At which thickness of a film with (110) faces does the minimum direct gap of BeO (P4_2/mnm) reach 5.459 eV, within 0.008 eV? Calculations with PBEsol in Quantum ESPRESSO 7.5 answer this. We can run at 4.9, 8.2, 11.4 and 14.7 Å. No other settings are possible.

The first run, at 4.9 Å, gives 5.117 eV.

The first run sat at the edge of the available settings. Its value came out too low. All remaining candidates lie on one side, and 11.4 Å is next. It yields 5.456 eV.

This is within the tolerance of the target, 5.459 eV. The search ends here, after two runs.